The question is which of 14 silicon-doped crystals has a maximum gap near the Fermi level of 1.223 eV, within 0.200 eV. I calculate the maximum gap near the Fermi level with PBEsol in VASP 6.6.1, one candidate at a time. The distance to the site's neighbours of each candidate is known from earlier calculations and appears in the table below.

```
candidate,crystal structure,defect,mean distance to neighbours (Å)
ScAlO3,R32,"Si-doped, cell of 40 atoms",1.841
AlGa2P3,P3m1,"Si-doped, cell of 24 atoms",2.286
AlGaIn2O6,R3,"Si-doped, cell of 40 atoms",1.835
MgAlInO4,R3m,"Si-doped, cell of 28 atoms",1.772
AlGaIn2As4,P-42m,"Si-doped, cell of 32 atoms",2.411
HfSnO4,Cmmm,"Si-doped, cell of 24 atoms",1.856
LaAlO3,R-3c,"Si-doped, cell of 40 atoms",1.804
SrAs2O6,P-31m,"Si-doped, cell of 27 atoms",1.794
Al3Ga2InAs6,Pm,"Si-doped, cell of 24 atoms",2.436
Sc3Al2N5,C2/m,"Si-doped, cell of 30 atoms",2.387
AlPO4,C222_1,"Si-doped, cell of 24 atoms",1.640
Ge3N4,P6_3/m,"Si-doped, cell of 28 atoms",1.751
HfO2,P2_1/c,"Si-doped, cell of 24 atoms",2.022
ScZnInO4,R3m,"Si-doped, cell of 28 atoms",1.873
```

For silicon-doped crystals, earlier results show the maximum gap near the Fermi level mostly falling as the distance to the site's neighbours rises. I use this to pick the next candidate.

I start with Si-doped SrAs2O6, which gives 3.523 eV. Since the result lies above the target, I pick Si-doped AlGa2P3, whose distance to the site's neighbours is larger at 2.286 Å. It gives 1.186 eV. That is within the tolerance, so this is the crystal the search was for.